Here the task is to find, among 9 crystals of space group Cm, a crystal with a minimum direct gap of 1.877 eV, within 0.100 eV. The minimum direct gap is calculated in VASP with LAK, candidate by candidate. The structures entering these calculations are those obtained earlier by relaxation with PBEsol. The following table gives the known mean atomic mass of every candidate.

```
candidate	mean atomic mass (u)
K2IBrO6	38.1
In4Sb3P	106.9
Ga4SbAs2P	72.7
HfIn2GeO7	53.9
Al2SiGeO7	24.2
Sc3AlGa2N6	32.1
Cd4Hg3Te6Se	135.4
Li7AgO4	18.4
NbVO5	32.0
```

For crystals of space group Cm, previous results indicate that the minimum direct gap is mostly smaller where the mean atomic mass is higher. The search uses this to select candidates.

In4Sb3P is taken first, with a result of 0.202 eV. Since the value is too low, HfIn2GeO7 is chosen next for its lower mean atomic mass of 53.9 u. It yields 3.269 eV. A linear estimate from the last two results places the target near a mean atomic mass of 78.0 u. The closest remaining candidate is Ga4SbAs2P, at 72.7 u, which yields 0.704 eV. After three runs, the search closes without a crystal of the required kind. The rule applied throughout, together with the values obtained, points to a mean atomic mass between 53.9 u and 72.7 u, yet no remaining candidate lies in that range. Of the computed crystals, Ga4SbAs2P comes nearest, with 0.704 eV.